# Target density of states near the Fermi level among films with (001) faces

Here I try to find, out of 10 films with (001) faces, one whose density of states near the Fermi level is 0.62 states/eV per atom within 0.04 states/eV per atom. Each candidate is calculated separately with PBE in VASP. For each candidate, the mean nearest-neighbour distance is available from earlier calculations:

```
candidate        crystal structure                     film  mean nearest-neighbour distance (Å)
Hf2TaC3(001)                I4/mmm                   20.6 Å                                2.239
CoCu2(001)                       –  11 Å, Co at the surface                                2.544
MnFe2CoNi2(001)               P2/m                   12.2 Å                                2.430
Rh(001)                        fcc                   11.5 Å                                2.669
TaNb2(001)                    Fmmm                    7.0 Å                                2.810
CaSi(001)                     Cmcm                    5.8 Å                                2.745
HfP(001)                 rock salt                   15.7 Å                                2.553
Ni2Cu3(001)                   Immm                   12.7 Å                                2.464
Co3Ni2Si10(001)               C2/m                    8.1 Å                                2.295
HfC(001)                 rock salt                   18.6 Å                                2.285
```

My choice was guided by earlier results for films with (001) faces. In these, a larger mean nearest-neighbour distance mostly comes with a higher density of states near the Fermi level.

For Ni2Cu3(001), the first candidate, I get 1.04 states/eV per atom. To bring the value down, I pick Co3Ni2Si10(001), with a smaller mean nearest-neighbour distance (2.295 Å), and get 0.55 states/eV per atom. Too low, so next comes MnFe2CoNi2(001) with a larger mean nearest-neighbour distance of 2.430 Å, giving 0.67 states/eV per atom. I am ending the search without a match. From the results so far and the rule that guided the search, the crystal I want should have a mean nearest-neighbour distance between 2.295 Å and 2.430 Å, but none of the untried candidates falls in that range. The closest result was that of MnFe2CoNi2(001), at 0.67 states/eV per atom.